The question was which of these 10 crystals of three elements has a minimum direct gap of 4.625 eV, give or take 0.200 eV. I ran the candidates one by one with HSE06 in VASP 6.6.1. The structures were relaxed with r2SCAN before these calculations. Each candidate's mean atomic mass was already available:

| candidate | structure | mean atomic mass (u) |
|---|---|---|
| Li2SiO3 | Cmc2_1 | 14.99 |
| B2TeC | I-42d | 40.31 |
| Cd8Se5S3 | C2/m | 86.89 |
| Ga4GeO8 | C2/m | 36.89 |
| Ca3ZnO4 | Cmmm | 31.20 |
| PbZrO3 | cubic perovskite | 69.28 |
| Bi2SeO2 | I4/mmm | 105.79 |
| Ga3SbAs2 | Cm | 80.13 |
| ZnHgS2 | P6_3mc | 82.52 |
| Hf2N2O | C2/c | 80.20 |

Earlier results for crystals of three elements show that those with a higher mean atomic mass mostly have a smaller minimum direct gap. I used that to pick the next candidate.

1. First up was B2TeC. The result was 0.989 eV.
2. Too low. Next was Li2SiO3, with a lower mean atomic mass of 14.99 u. The result was 7.534 eV.
3. A straight line through the two latest results hits the target at a mean atomic mass of about 26.24 u. The best match left is Ca3ZnO4, at 31.20 u, and it gave 4.614 eV.

This one fits, so I stopped here.